The task is to find which of 12 crystals of space group Pnma that contain oxygen comes to a band gap of 5.96 eV, allowing 0.20 eV. The candidates are calculated with HSE06@PBE in GPAW, one at a time. For the relaxation of the crystal structures, PBEsol was used, a different method from the one behind these values. Each candidate's mean atomic mass is known in advance and appears in the table below.

```
candidate  mean atomic mass (u)
CaCO3                      20.0
MgSO4                      20.1
KClO4                      23.1
CsCNO                      43.7
CdCO3                      34.5
MgHfO3                     50.2
La2S2O                     71.6
ZrO2                       41.1
HfSnO3                     69.0
BaCO3                      39.5
Al2SiO5                    20.3
SiO2                       20.0
```

Among crystals of space group Pnma that contain oxygen, the band gap has mostly been found to decrease as the mean atomic mass becomes higher in earlier results, so this helped decide which candidate to try next.

For the first candidate, BaCO3, the calculated band gap is 6.42 eV. The result lies above the target, so ZrO2 is tried next, as its mean atomic mass is higher (41.1 u). It gives 6.23 eV. The value is too high. The next choice is therefore CsCNO, which has a higher mean atomic mass of 43.7 u, and its result is 5.88 eV. Since this lies within the tolerance, this crystal is the one being searched for.